The question is which thickness of a film with (010) faces brings the density of states near the Fermi level of TiW (Cmmm) to 1.66 states/eV per atom, within 0.01 states/eV per atom. Calculations with PBEsol in GPAW answer it. The available settings are 4.5, 6.8, 9 and 11.3 Å. No others can be run.

The search starts at 9 Å. The result is 1.42 states/eV per atom.

The value is too low, and one run gives no direction. So the next run is at 4.5 Å. It gives 1.66 states/eV per atom.

This is close enough to 1.66 states/eV per atom. The search is complete.